From a set of 13 crystals of space group I-4m2 that contain oxygen, a crystal with a density of 3.1 g/cm³, within 0.1 g/cm³, is to be found. For this, LDA calculations in SIESTA 5.4.2 are carried out on one candidate after another.

Values of mean atomic mass, already available for each candidate, are as follows.

```
candidate   mean atomic mass (u)
CO2                         14.7
Ti2SiGeO8                   27.0
Hf2SiGeO8                   48.8
HfTiO4                      48.4
NbVO4                       34.6
ZrHfO4                      55.6
TiSnO4                      38.4
ScNbSi2O8                   26.8
ZrTiO4                      33.8
SiSn2O2                     59.5
SiGeSn2O8                   38.8
ScNbSiGeO8                  30.5
HfSi2SnO8                   40.1
```

Earlier results for crystals of space group I-4m2 that contain oxygen show that those with a higher mean atomic mass mostly have a higher density. This guides the choice of candidates. For ScNbSi2O8, the first candidate, the result is 4.4 g/cm³. Because the result lies above the target, the choice falls on a crystal with a lower mean atomic mass, namely CO2 (14.7 u). The calculated value is 3.1 g/cm³. This crystal is therefore the one sought, and the search ends here.